A search was made among 11 crystals of space group Pm for a mean nearest-neighbour distance of 2.51 Å, within 0.02 Å, with each candidate calculated in turn using r2SCAN in GPAW. For all candidates, the mean atomic mass was available beforehand. The values are listed below.

| candidate | mean atomic mass (u) |
|---|---|
| Ti3PtSi4 | 56.4 |
| Si4GeC3 | 27.6 |
| V3WSi2Ge2 | 67.3 |
| TiTaNbC3 | 59.6 |
| Si5Ge7 | 54.1 |
| Pt2Ru2Si3Ge | 93.6 |
| HfCoPt2Si4 | 92.5 |
| Al2In3AsP2N2 | 56.3 |
| Si5C3 | 22.1 |
| Pd3PtSi4 | 78.3 |
| ZrTa3Si4 | 93.3 |

For crystals of space group Pm, previous results indicated that the mean atomic mass and the mean nearest-neighbour distance mostly rose together, those with a higher mean atomic mass having a larger mean nearest-neighbour distance. This informed the selection. TiTaNbC3 was calculated first, and its mean nearest-neighbour distance was found to be 2.19 Å. To raise the result, a candidate with a higher mean atomic mass was selected, namely ZrTa3Si4 (93.3 u). It gave 2.52 Å. This result identified the crystal that had been sought, after two runs.